# Determination of the biaxial strain in the (11-20) plane at which BaSi2 (CdI2 type) attains a specified Fermi velocity

A value of the biaxial strain in the (11-20) plane is sought for which BaSi2 (CdI2 type) has a Fermi velocity of 5.540 ×10⁵ m/s, within 0.006 ×10⁵ m/s. The Fermi velocity is calculated with MS1 using VASP. The available settings are restricted to -1.5, -0.75, 0, +0.75 and +1.5 %.

The first run, at -1.5 %, gives 5.632 ×10⁵ m/s. The first run was made at an extreme of the available settings, and the value obtained was too high. Only the settings on one side therefore remain, and 0 % is taken next. It gives 5.559 ×10⁵ m/s. The last step went in the right direction but not far enough, so +0.75 % is tried next. It gives 5.537 ×10⁵ m/s. Agreement with the target within the tolerance is reached, and the search is closed, three runs having been made. The exact target, 5.540 ×10⁵ m/s, corresponds to about +0.648 % when the runs are interpolated.